Finding the shear strain between [110] and [001] at which ZnTe (zinc blende) reaches a target band gap

The question is which shear strain between [110] and [001] gives ZnTe (zinc blende) a band gap of 1.818 eV, with a tolerance of 0.008 eV. GLLB-SC calculations in GPAW 26.7.0 settle it. The structures used here had earlier been relaxed with HSE06. The available settings are 0, +1.12, +2.25 and +3.38 %. No other setting can be run.

The first run, at +2.25 %, gives 1.763 eV.

Since the result is too low and a single run says nothing about direction, +3.38 % is tried next. The result is 1.712 eV.

A linear estimate puts the target at roughly +1.0 %, so the next run is at +1.12 %, the closest setting. It gives 1.814 eV.

Since the result is within the tolerance, the search ends.

The following table gathers these runs in the order in which they were made.

| strain (%) | band gap (eV) |
|---|---|
| 2.25 | 1.763 |
| 3.38 | 1.712 |
| 1.12 | 1.814 |